Formation energy across crystals of space group P-43m: looking for a match to the target

Among 10 crystals of space group P-43m, the task is to find one with a formation energy of −1.650 eV/atom, within 0.080 eV/atom. Candidates were run with rSCAN in GPAW 26.7.0, one by one.

For each candidate the mean atomic mass is already known. It is listed here.

```
candidate   mean atomic mass (u)
Si4Ge3C                    42.78
Li7AgO4                    18.37
NaLi7O4                    11.30
Ge7C                       65.05
NaLiZn3Te4                 81.83
Si4GeC3                    27.63
Na2Zn3Te4                  83.61
Cd4H5F3                    42.64
Ge3C5                      34.74
KLi7O4                     12.64
```

Among crystals of space group P-43m, a higher mean atomic mass has mostly gone with a higher formation energy in earlier results, and the search uses this.

1. A first calculation for Na2Zn3Te4 yields a formation energy of −0.573 eV/atom.
2. Too high, so we looked for a lower mean atomic mass. The choice is Si4Ge3C, whose mean atomic mass is 42.78 u, and the result is 0.223 eV/atom.
3. The result for Si4Ge3C moved away from the target, against the rule of thumb, so the mean atomic mass is not all that matters. The search continues. Since the value is too high, the next candidate should have a lower mean atomic mass. That is NaLi7O4, at 11.30 u, and it yields −1.816 eV/atom.
4. A straight line through the last two results puts the target at a mean atomic mass of about 13.86 u. Of the crystals left, KLi7O4 comes nearest (12.64 u), and it gives −1.636 eV/atom.

This crystal meets the target of −1.650 eV/atom and is the one we wanted. The search took four runs.